# Screening of crystals of space group R3m for a target effective hole mass

The search concerns which of 10 crystals of space group R3m has an effective hole mass of 0.61 mₑ to within 0.03 mₑ. Candidates are evaluated one by one using LDA in Quantum ESPRESSO. The crystal structures were not relaxed in these calculations but taken from a prior relaxation with PBEsol.

Values of the minimum direct gap from earlier calculations are given below for all candidates.

```
candidate  minimum direct gap (eV)
TiSi2N4                        1.5
HfTiPb2O6                      2.7
B2CS                           2.8
ZnSiN2                         0.8
Si2GeN4                        2.5
Al5SbAs4                       0.6
NaCNO                          4.4
Ga4In3P7                       0.6
ScAlO3                         4.4
CdSnSe2                        0.7
```

In previous results for crystals of space group R3m, the minimum direct gap and the effective hole mass tend to rise together, so a larger minimum direct gap is taken to indicate a larger effective hole mass when candidates are selected.

1. The first candidate, Al5SbAs4, yields an effective hole mass of 0.26 mₑ.
2. The value falls short of the target, so a candidate with a larger minimum direct gap is chosen. For TiSi2N4 (1.5 eV), 1.02 mₑ is obtained.
3. A straight line through the last two results places the target at a minimum direct gap of about 1.0 eV. Of the remaining candidates, ZnSiN2 (0.8 eV) lies closest and gives 0.62 mₑ.

The target of 0.61 mₑ is thus met by this crystal, and no further candidates were examined.